Candidates come from a set of 13 films that contain indium, and r2SCAN calculations in VASP give the ionisation energy of each in turn until one reaches 6.93 eV, within 0.10 eV. All calculations use structures relaxed beforehand with PBEsol.

Earlier calculations give the band gap of each candidate, as listed below.

```
candidate        crystal structure                     film  band gap (eV)
Ga2In3AsP4(010)               Imm2                    6.1 Å          0.300
Al4InP5(11-20)                 R3m                    7.8 Å          1.666
Al2In3P5(100)                I-4m2                    4.0 Å          1.986
In2O3(0001)                   R-3c                    7.3 Å          2.159
Al5InN6(010)                  C2/m                    8.9 Å          0.591
Sc2InN3(10-10)               P-3m1                    8.4 Å          0.371
GaInAsP(11-20)                 R3m                    8.1 Å          1.474
Al2GaInN4(010)                   –  12 Å, Ga at the surface          1.720
In2SbP(110)                      –   8 Å, Sb at the surface          0.708
GaIn4Sb5(100)                 Imm2                    4.6 Å          1.270
TaInO4(010)                   P2/c                    5.8 Å          3.462
AlInAsP(11-20)                 R3m                    8.2 Å          1.574
In3Sb2As(10-10)                  –  12 Å, As at the surface          0.816
```

Among films that contain indium, a larger band gap mostly goes with a higher ionisation energy, according to earlier results. The search uses this to choose among the candidates.

First, we calculate Al5InN6(010) and obtain 4.60 eV.

To bring the result up toward the target, we choose a larger band gap: In2O3(0001) with 2.159 eV, giving 6.99 eV.

This crystal is the one the search looks for, so the search ends here.